To find which of 10 crystals of space group P-6m2 came to a density of 6.868 g/cm³, within 0.300 g/cm³, candidates were calculated singly in the unnamed plane-wave code with PBE.

For all candidates, the mean atomic mass was known beforehand:

| candidate | mean atomic mass (u) |
|---|---|
| Al2Cu3 | 48.9 |
| ZnGe2N3 | 42.1 |
| Zn5O | 57.1 |
| Mg3NbO2 | 33.0 |
| HfN | 96.2 |
| ScSn3Se | 96.0 |
| Al2B2As | 30.1 |
| Al | 27.0 |
| TiSn2Te3 | 111.3 |
| SrMgTa3Sb | 129.4 |

The choice of candidates followed earlier results for crystals of space group P-6m2, in which a higher mean atomic mass mostly came with a higher density. For the first candidate, Al2Cu3, the result was 6.087 g/cm³. To raise the value, Zn5O was calculated next, its mean atomic mass being 57.1 u and thus higher. The result was 6.851 g/cm³. As this crystal met the target of 6.868 g/cm³, it was taken as the result of the search.